Among 15 crystals of space group R3m, one is sought whose band gap is 1.27 eV, within 0.05 eV. Each candidate is calculated in turn, using HSE06 in the unnamed code. The structures used here come from an earlier relaxation with rVV10.

The candidates and their known values of mean atomic mass are shown below.

```
candidate,mean atomic mass (u)
InBiTe2Se,131.6
Ge4PbTe4S,104.0
GeSb2Te2S2,90.8
SnPbTeSe,133.1
SnPbTeSe2,122.3
SiPbBi2,163.3
ScGeSbS4,52.5
SnBiSbTe4,137.1
Zn3GeO4,41.6
SiPbTeC,93.7
GeBiSbTe4,130.5
MoTe2,117.0
GeBiSbS4,75.9
SiPbSb2,119.7
GePbSe2,109.4
```

For crystals of space group R3m, a higher mean atomic mass mostly goes with a smaller band gap. The search uses this as a guide. First, MoTe2 is calculated. The result is 1.16 eV. This falls short of the target. The next crystal, GePbSe2, has a lower mean atomic mass of 109.4 u. Its result is 0.68 eV. Against the rule of thumb, GePbSe2 moved the result away from the target. So the mean atomic mass is only a rough guide. The search goes on. Since the result is too low, the next candidate has a lower mean atomic mass. For ScGeSbS4 (52.5 u), we obtain 0.72 eV. The result is too low. The next candidate is Zn3GeO4, with a lower mean atomic mass of 41.6 u. It gives 1.24 eV. This crystal fits. Four runs were made in all.